## The band gap of crystals of three elements and a search for a chosen value

This search asks which of 10 crystals of three elements reaches a band gap of 1.78 eV, within 0.07 eV. We use PBE+SOC in VASP and calculate one candidate at a time.

The following table gives, for each candidate, the volume per atom found in earlier calculations.

| candidate | volume per atom (Å³) |
|---|---|
| BaTiO3 (cubic perovskite) | 13.14 |
| SiGe4Sn3 (P3m1) | 28.01 |
| TaReW2 (F-43m) | 16.18 |
| TaCuW2 (F-43m) | 15.72 |
| B2SbAs (P-4m2) | 16.14 |
| Na2CdSi (F-43m) | 21.15 |
| SrTiO3 (cubic perovskite) | 12.27 |
| Na2CdGe (F-43m) | 22.20 |
| Ga2InN3 (P3m1) | 13.17 |
| CaTiO3 (cubic perovskite) | 11.74 |

Earlier results for crystals of three elements show that those with a larger volume per atom mostly have a smaller band gap. We used this to guide our choice of candidates.

The calculation for TaReW2, the first candidate, gives 0.00 eV.

The result is below the target. Following the rule of thumb, we turn to a smaller volume per atom and try CaTiO3 (11.74 Å³), which gives 1.82 eV.

This is the crystal we were looking for, so the search ends here after two runs.